Runs with LDA in SIESTA 5.4.2 are used to determine the thickness of a film with (001) faces at which TaGaO4 (P2/c) has a band gap of 2.72 eV, within 0.01 eV. Before these calculations, the structures had been relaxed using HSE06. Results can only be obtained for 5, 7.4, 9.9 and 12.4 Å.

A first run at 12.4 Å yields 2.83 eV.

A value above the target from the first run, taken at an end of the range, leaves only one direction open. Next in that direction is 7.4 Å, with a result of 2.74 eV.

Still short of the target, though in the right direction. Going further, to 5 Å, gives 2.72 eV.

As this is within the tolerance around the target, the search ends.